## Finding a target defect formation energy among point defects in crystals that contain germanium

The task is to find which of 9 point defects in crystals that contain germanium has a defect formation energy of 3.09 eV, within 0.20 eV. We calculate the defect formation energy one candidate at a time with LDA in Quantum ESPRESSO. We already know the maximum shift of a host atom of each candidate from earlier calculations, listed here.

```
candidate  crystal structure                                      defect  max. shift of a host atom (Å)
MoSiGe                  I4mm         Mo-on-Ge antisite, cell of 27 atoms                          0.042
WMoSi3Ge                P4mm         Si-on-Ge antisite, cell of 24 atoms                          0.025
Si5GeN8                   Pm  Si vacancy (site 5 of 5), cell of 27 atoms                          0.187
ZrGe5N8                 R-3m            N interstitial, cell of 29 atoms                          0.492
MgGePb2N4                I-4                Ge vacancy, cell of 31 atoms                          0.330
Ga3InGeO8                 Cm   O vacancy (site 2 of 8), cell of 25 atoms                          0.248
Ge3N4                 P6_3/m   N vacancy (site 2 of 2), cell of 27 atoms                          0.110
V3Ge                   Pm-3n          Ge-on-V antisite, cell of 32 atoms                          0.108
Si5GeSn2                  Pm           Cu interstitial, cell of 33 atoms                          0.069
```

Earlier results for point defects in crystals that contain germanium show that a larger maximum shift of a host atom mostly goes with a higher defect formation energy. This guides the choice of the next candidate. We start with the Ge vacancy in MgGePb2N4, which gives 5.27 eV. The result exceeds the target. We move to a smaller maximum shift of a host atom and take the O vacancy in Ga3InGeO8 (0.248 Å), which yields 4.66 eV. The linear estimate from the last two results points to a maximum shift of a host atom near 0.037 Å. We take the Mo-on-Ge antisite in MoSiGe (0.042 Å), the nearest of those left, and get 3.00 eV. That value meets the target, which identifies this crystal and ends the search.